MACE-MPA-0 calculations in MACE are used to find the biaxial strain in the (010) plane at which BaSn2PbS4 (C2/m) has a density of 5.167 g/cm³, to within 0.005 g/cm³. Runs are limited to 0, +0.5, +1 and +1.5 %.

Initial setting 0 % gives 5.240 g/cm³.

So far the result is too high. Because stretching a crystal usually lowers its density, the search moves to +0.5 %. The result there is 5.204 g/cm³.

From a linear estimate, the target lies at about +1.01 %. Running the nearest setting, +1 %: 5.170 g/cm³.

That lies close enough to the target of 5.167 g/cm³, and the search stops here after three runs.